The share of Si replaced by Ge at which SiC (zinc blende) has a Debye temperature of 997.07 K (tolerance 20.00 K) is determined from a series of PBEsol calculations with VASP 6.6.1. Calculations are available only at 0, 25, 50, 75 and 100 %.

The search begins at 75 % with a result of 796.37 K.

Below target, direction unknown. A second run at 50 % gives 880.75 K.

By a linear estimate from the two latest runs, the target lies at about 16 %. The run is made at 25 %, the nearest possible setting, and gives 991.16 K.

This meets the target within the tolerance. No further runs were made.